### TiSiO4 (Pmmm): setting the mean nearest-neighbour distance by biaxial strain in the (001) plane

We want to know at what biaxial strain in the (001) plane the mean nearest-neighbour distance of TiSiO4 (Pmmm) comes to 1.838 Å, give or take 0.002 Å. To find out, we run PET-OMat-S in UPET. The settings we are able to run are -3, -2, -1 and 0 %, and no others.

At 0 %, our first calculation gives 1.851 Å. The result so far is too high. Since stretching a crystal usually moves its atoms apart, the next run uses −1 %, which gives 1.838 Å. That is close enough to 1.838 Å, and the search ends after two runs.